The question addressed here is the share of In replaced by Ga needed for the lattice parameter a of LaInPt (P-62m) to reach 7.2478 Å within 0.0200 Å. It is answered by PBEsol calculations run in VASP. Calculations are available only at 0, 33.3, 66.7 and 100 %.

Beginning at 33.3 %, the calculation returns 7.5512 Å.

A value above the target after one run leaves the direction open, so the next run is placed at 66.7 %. The result is 7.3756 Å.

From a linear estimate through the last two points, the target lies at about 91 %. The next run therefore uses 100 % and gives 7.2346 Å.

This satisfies the tolerance around the target 7.2478 Å, and the search concludes after three runs.